The strain along [010] under uniaxial stress required for HfGe3O8 (Immm) to have a transverse strain of 0.285 %, within a tolerance of 0.030 %, is found through a series of PBEsol calculations in VASP. Runs can be carried out at -1.5, -0.75, +0.75 and +1.5 %, and at no other setting.

At +0.75 %, the initial run gives -0.134 %. It is known that a crystal that is stretched in one direction usually shrinks across it. As the result so far is too low, the search moves to -0.75 %, where the value is 0.144 %. The last two runs, joined by a straight line, point to roughly -1.51 %. At -1.5 %, the closest setting that can be used, the result is 0.295 %. This satisfies the tolerance, which concludes the search.